Search over pressure for a target lattice parameter a in MnFePdPt (Pmmm)

At which pressure does the lattice parameter a of MnFePdPt (Pmmm) come to 3.6229 Å, within 0.0020 Å? Calculations with PBEsol in VASP give the answer. Results can be looked up for the settings 0, 2.5, 5 and 10 GPa, but not for any intermediate setting.

We start at 0 GPa, which gives 3.6667 Å. We know that pressure usually shortens the lattice parameters. With the value too high, the next run uses 5 GPa and gives 3.6434 Å. Drawing a straight line through the last two results, we expect the target at about 9.4 GPa. The run at 10 GPa, the nearest setting we can use, gives 3.6223 Å. Since this is within the tolerance, the search is complete.